Question: at which strain along [0001] under uniaxial stress does the mean nearest-neighbour distance of Y3InN4 (R-3m) reach 2.415 Å, within 0.001 Å? Calculations with SevenNet-l3i5 in SevenNet answer it. Runs are available only at -2.4, -1.6, -0.8 and 0 %.

The search starts at 0 %. The result is 2.424 Å. Current value: too high. It is known that stretching a crystal usually moves its atoms apart. That points to −0.8 %, which gives 2.421 Å.

The last two runs, joined by a straight line, point to about −2.40 %. The closest available setting is −2.4 %, which gives 2.415 Å. That is close enough to 2.415 Å. Search done after three runs.

Each run from the text above is listed here in the order it was done.

| strain (%) | mean nearest-neighbour distance (Å) |
|---|---|
| 0 | 2.424 |
| −0.8 | 2.421 |
| −2.4 | 2.415 |